The question here is which of 8 crystals of space group R3m has a minimum optical phonon frequency of 28 cm⁻¹ to within 4 cm⁻¹. We calculate the minimum optical phonon frequency candidate by candidate with PET-OMat-S, using UPET 0.3.1. The bulk modulus of each candidate is known from earlier calculations and is listed below.

| candidate | bulk modulus (GPa) |
|---|---|
| NaTiNCl | 68 |
| VAlSiC | 152 |
| Al2CuAg2 | 96 |
| Al2In3As3P2 | 58 |
| GaInAs2 | 51 |
| Ta3WMo3 | 234 |
| Al5SbAs3P | 64 |
| Zn5Te4Se | 45 |

For crystals of space group R3m, earlier results indicate that the minimum optical phonon frequency is mostly higher where the bulk modulus is higher. We rely on this when choosing candidates. First in line is GaInAs2. Its minimum optical phonon frequency is 42 cm⁻¹. Being above the target, this calls for a candidate with a lower bulk modulus. Zn5Te4Se, at 45 GPa, gives 28 cm⁻¹. This is close enough to 28 cm⁻¹ to satisfy the tolerance, and we take this crystal as the result.